## Density of states near the Fermi level of NbMoS4 (single layer) as a function of biaxial strain in its plane

Problem: at which biaxial strain in its plane does the density of states near the Fermi level of NbMoS4 (single layer) reach 0.458 states/eV per atom, within 0.004 states/eV per atom? Calculations with PBE in VASP answer this. Only the following settings are available for calculation: -2, -1, 0, +1 and +2 %.

A first calculation at -1 % returns 0.498 states/eV per atom. Too high, direction unknown. Second run at +1 %: 0.459 states/eV per atom. The deviation from the target 0.458 states/eV per atom is within the tolerance. The search ends here.